C (P6_3/mmc): the strain along [11-20] under uniaxial stress needed for a wanted volume per atom

Using LDA in VASP 6.6.1, I look for the strain along [11-20] under uniaxial stress at which C (P6_3/mmc) reaches a volume per atom of 8.478 Å³, within 0.020 Å³. Available settings: -4.5, -3, -1.5 and 0 %. Calculations at other settings are not possible.

My first run is at 0 %. It gives 8.600 Å³. The value so far is too high. Since stretching a crystal usually gives it more volume, I moved to −1.5 %, which gives 8.492 Å³. This meets the target within the tolerance, which ends the search after two runs.